# Tuning the band gap of GeSnN2 (Ima2) by biaxial strain in the (010) plane

Target: a band gap of 0.651 eV for GeSnN2 (Ima2), within 0.007 eV. Setting varied: biaxial strain in the (010) plane. Method: PBE in GPAW. Values are available at -3, -1.5, 0, +1.5 and +3 %. Other settings have no entries.

At 0 %, the first run gives 0.753 eV. Too high. A single run gives no direction, so we try -1.5 %. The result is 0.714 eV. A linear estimate places the target at about -3.9 %. So the next run is at -3 %, which gives 0.650 eV. The result is within the tolerance, so no further run is needed.

Each run described above appears in the table below, in order.

```
strain (%),band gap (eV)
0,0.753
-1.5,0.714
-3,0.650
```